At which biaxial strain in the (001) plane does the minimum direct gap of GeSn3O8 (Pmmm) reach 2.66 eV, within 0.02 eV? Answered by HSE06@PBE calculations in GPAW 26.7.0. Relaxation of the structures was done earlier, with PBEsol. Runs are possible only at -1.5, -1, -0.5 and 0 %.

Beginning at 0 %: 2.53 eV. Value too low at the extreme setting of the first run. That leaves settings on one side only. Next: -0.5 %, giving 2.65 eV. This is within tolerance, and the search ends after two runs.